## Locating a chosen band gap among crystals of space group Ama2 that contain oxygen

The task is to find, among 12 crystals of space group Ama2 that contain oxygen, one whose band gap is 1.0 eV within 0.2 eV. Candidates are calculated one by one with PBEsol, using VASP 6.6.1.

For every candidate the mean nearest-neighbour distance is already known from earlier calculations. The table below collects these values.

| candidate | mean nearest-neighbour distance (Å) |
|---|---|
| SrTaNO2 | 2.1168 |
| In2PbO4 | 2.0800 |
| La2YNbO7 | 2.1091 |
| Lu2ScTaO7 | 2.0388 |
| CaCO3 | 1.5020 |
| GaCd2AgO4 | 1.9890 |
| Al2PbO4 | 1.8383 |
| Sn2PClO4 | 1.8863 |
| Ga2PbO4 | 1.9054 |
| Fe2PbO4 | 1.9382 |
| Ga2SnO4 | 1.8835 |
| SiO2 | 1.6193 |

Among crystals of space group Ama2 that contain oxygen, a larger mean nearest-neighbour distance has mostly gone together with a smaller band gap in earlier results, and the search makes use of this. For Ga2PbO4, the first candidate, the calculation gives 3.4 eV. The result lies above the target. The next candidate therefore has a larger mean nearest-neighbour distance, namely SrTaNO2 at 2.1168 Å, and gives 1.1 eV. Since this falls within the tolerance, the search is complete and this crystal is the answer.